Adjusting strain along [010] under uniaxial stress to reach a target uniaxial stress for Ni3PtSi4 (Pm)

Goal: a uniaxial stress of -1.124 GPa for Ni3PtSi4 (Pm), within 0.100 GPa, by adjusting the strain along [010] under uniaxial stress. All runs use CHGNet 0.3.0 in the chgnet package. Only the following settings can be used for a run: -3, -1.5, +1.5 and +3 %.

I start at +3 %, which gives 1.989 GPa.

The value so far is too high. Since more stretching needs more tensile stress, I moved to -1.5 %, which gave -0.781 GPa.

The direction was right, but the step fell short, so the next run is at -3 %. It yields -1.315 GPa.

This search found no setting within the tolerance. The target, -1.124 GPa, lies between the results of the neighbours -3 % and -1.5 %. I keep -3 % as the closest, with -1.315 GPa, and a linear estimate between the two gives about -2.5 %.